Exercise: which of 12 crystals that contain selenium has a Young's modulus of 42.39 GPa, within 3.00 GPa? The Young's modulus is calculated with MACE-MPA-0+D3(BJ) in MACE 0.3.16, one candidate at a time. From earlier calculations, each candidate has a known formation energy. The table gives them.

```
candidate             formation energy (eV/atom)
BiSbTe2Se (Pm)                            -0.252
Mg5Zn3Se8 (R3m)                           -0.998
Hf4SeS7 (P3m1)                            -1.664
Ga2TeSe (P-6m2)                           -0.450
Sc2TeSe2 (R3m)                            -1.521
In4Se3S (C2/m)                            -0.528
Ga9In3TeSe2S9 (P31m)                      -0.617
NbAg3Te3Se (R3m)                          -0.179
WSeS (P6_3mc)                             -0.757
W3SeS5 (Cm)                               -0.888
W3MoTe2Se2S4 (Pm)                         -0.637
Zr2TiSe3S3 (P3m1)                         -1.411
```

Among crystals that contain selenium, a higher formation energy mostly goes with a lower Young's modulus. This is known from earlier results, and it guides our choice.

First we calculate Ga2TeSe. This gives 48.06 GPa. The value exceeds the target. Next is BiSbTe2Se, with a higher formation energy, namely -0.252 eV/atom. The calculation gives 42.70 GPa. This is the crystal sought. We found it after two runs.